For KClO3 (R3m), we look for the thickness of a film with (11-20) faces at which the electron affinity equals 0.79 eV within a tolerance of 0.01 eV. The answer is found by running r2SCAN calculations in VASP 6.6.1 at several settings. Calculations in this data set can be run only at 8.6, 11.4, 14.3 and 17.1 Å, and no intermediate settings are available.

The first run, at 11.4 Å, gives 0.88 eV.

This is too high, and a single run does not show which way to move, so a second run is made at 8.6 Å, which gives 0.79 eV. With this the search was complete, since the result is within the tolerance.